At what strain along [001] under uniaxial stress is the volume per atom of CaO (rock salt) equal to 13.74 Å³, within 0.02 Å³? PET-MAD-S 1.6+D3(BJ) calculations in UPET give the answer. The available settings are -1.5, 0, +1.5 and +3 %, and no others can be run.

The search starts at 0 %, with a result of 13.62 Å³. +3 % comes next, because stretching a crystal usually gives it more volume and the value so far is too low. It gives 13.88 Å³. A linear estimate from the last two runs puts the target near +1.4 %. The closest setting, +1.5 %, gives 13.75 Å³. That result is close enough to 13.74 Å³. The search stops after three runs.